The task is to determine the share of Ti replaced by Sn that brings the film height of TiSeS (single layer) to 2.924 Å ± 0.002 Å, by calculations with r2SCAN in the unnamed code. No setting other than 0, 33.3, 66.7 and 100 % is available for a run.

Starting at 0 %, the calculation returns 2.919 Å. A value too low at the extreme setting leaves settings on one side only. Of these, 33.3 % comes next. Its result is 2.925 Å. With the target at 2.924 Å, the result falls within the tolerance. The search therefore stops.